**Picking from crystals that contain magnesium the crystal closest to a target density**

Which of these 9 crystals that contain magnesium has a density of 8.2 g/cm³, within 0.2 g/cm³? We find out by calculating one candidate after another with r2SCAN in VASP. Known beforehand, the mean atomic mass of the candidates:

| candidate | structure | mean atomic mass (u) |
|---|---|---|
| Mg2GaIn3O8 | R-3m | 42.2 |
| MgO | zinc blende | 20.2 |
| MgHg2O3 | P3m1 | 78.9 |
| MgPt | CsCl type | 109.7 |
| Mg2Cd3Te5 | R3m | 102.4 |
| Mg2Hg3O5 | Imm2 | 73.0 |
| MgZnC2N4 | I2_12_12_1 | 21.2 |
| MgCu2O3 | Pmmn | 33.2 |
| Mg2GeO4 | spinel | 26.5 |

The choice is guided by earlier results for crystals that contain magnesium, in which a higher mean atomic mass mostly meant a higher density. Starting with MgCu2O3, we get a density of 5.6 g/cm³. Too low, so we go to a higher mean atomic mass: Mg2Hg3O5 (73.0 u), which gives 8.3 g/cm³. That matches the target of 8.2 g/cm³, so this crystal is the one, found after two runs.